Of 10 crystals that contain gallium, one was sought with a band gap of 1.5 eV, within 0.1 eV. The band gap was calculated candidate by candidate, using HSEsol in the unnamed code. The calculations started from structures already relaxed with PBE. Listed below is the mean atomic mass of each candidate, known in advance.

```
candidate,mean atomic mass (u)
GaInAs2 (P-4m2),83.6
YScAl3GaN6 (C2),30.7
GaInSb2 (R3m),107.0
InGaZnO4 (R3m),44.8
MgGaInO4 (R3m),39.0
AlGa2In3P6 (Cm),58.1
GaN (rock salt),41.9
Sc2Al2GaInN6 (Cm),34.4
Sc2AlGa3N6 (Cm),34.2
Ga2PN (P3m1),46.1
```

Earlier results for crystals that contain gallium showed that those with a higher mean atomic mass mostly had a smaller band gap. This guided the choice of candidates.

1. A first calculation on YScAl3GaN6 gave a band gap of 2.9 eV.
2. Result too high. Moved to a higher mean atomic mass with AlGa2In3P6 (58.1 u): 1.5 eV.

The value fell within the tolerance, so the search ended with this crystal.